**Finding the thickness of a film with (111) faces that gives Ag2Ru (antifluorite) a target work function**

The task is to find the thickness of a film with (111) faces at which Ag2Ru (antifluorite) has a work function of 4.921 eV, to within 0.010 eV. The calculations use PBEsol in VASP 6.6.1. The structures used here had already been relaxed with another method, PBE. We can only run the calculation at the following settings: 3.6, 7.2, 10.8 and 14.4 Å.

At 3.6 Å, the starting point, the result is 4.597 eV. With the first run at one end of the range giving too low a value, the search can only continue toward the other end. The next step is 7.2 Å, which yields 4.880 eV. We moved in the right direction, just not far enough. The next run, at 10.8 Å, gives 4.923 eV. That is within the tolerance, and the search ends here.